Target: a volume per atom of 21.60 Å³ for Ge2Sb2Te5 (P-3m1), within 0.50 Å³. Setting to vary: pressure. Each value is calculated with PBEsol in the unnamed code. Runs are possible only at -1, 0, 0.9, 2.1, 4.5, 9, 15, 22.5 and 30 GPa.

The first run is at 0 GPa. It gives 28.95 Å³. So far the value is too high. Physics helps here: pressure lowers the volume per atom. The next run therefore uses 4.5 GPa and gives 26.70 Å³.

The last two runs define a straight line. It meets the target at roughly 14.70 GPa. At 15 GPa, the nearest setting, we get 23.60 Å³. The linear estimate from the last two runs is about 21.77 GPa. We take 22.5 GPa, the closest available setting. The result is 21.89 Å³. This meets the target of 21.60 Å³. The search took four runs.